### Target density of TaWN2 (P3m1): search over biaxial strain in the (11-20) plane

The density of TaWN2 (P3m1) is to reach 12.83 g/cm³, within 0.01 g/cm³, by choice of the biaxial strain in the (11-20) plane. Runs use PET-OMat-S in UPET. Calculations can be run at 0, +1, +2 and +3 % only.

First run at +1 %: 12.89 g/cm³. The value so far is too high. Since stretching a crystal usually lowers its density, the next run uses +2 %, which gives 12.82 g/cm³.

This is within the tolerance. The search is complete after two runs. Interpolation between the runs puts exactly 12.83 g/cm³ at about +1.86 %.